### Finding the pressure that gives CsF (rock salt) a target longitudinal speed of sound

Goal: a longitudinal speed of sound of 3.063 km/s for CsF (rock salt), within 0.020 km/s, by varying the pressure. All runs use PBEsol in VASP. Only the settings 0, 1, 2 and 3 GPa are available for runs.

The search starts at 0 GPa with a result of 2.914 km/s. The value from the first run, made at an end of the range, is too low. The settings left all lie on one side. The next run uses 2 GPa and yields 3.204 km/s. From a straight line through the last two results, the target lies near 1.0 GPa. At 1 GPa, the closest available setting, the result is 3.073 km/s. That is close enough to 3.063 km/s, and no further runs are made.

The following table gives every run in order of execution.

| pressure (GPa) | longitudinal speed of sound (km/s) |
|---|---|
| 0 | 2.914 |
| 2 | 3.204 |
| 1 | 3.073 |